# Search of crystals that contain carbon for a target density

Among 12 crystals that contain carbon, one with a density of 10.0 g/cm³, within 0.3 g/cm³, is sought. Calculations use PBEsol in the unnamed code, one candidate per run.

Known mean atomic mass for all candidates:

```
candidate,structure,mean atomic mass (u)
B4C,R-3m,11
Zr2C,R-3m,65
Nb2GaC,P6_3/mmc,67
HgC2S2N2,C2/m,45
HfC2,I4/mmm,68
TaWC2,R-3m,97
KCdCO3F,P-6m2,33
Mg2C,Pn-3m,20
SiC,P6_3mc,20
YB2C2,P4_2/mmc,27
C2O,Pn-3m,13
SiC,P6_422,20
```

Earlier results for crystals that contain carbon show that a higher mean atomic mass mostly goes with a higher density. This guides the choice among crystals that contain carbon. The first candidate is SiC (P6_3mc), with a density of 3.2 g/cm³. To raise the value, a crystal with a higher mean atomic mass is taken: HfC2, at 68 u. Its result is 10.1 g/cm³. This crystal satisfies the requirement, so no further candidates are checked. Total: two runs.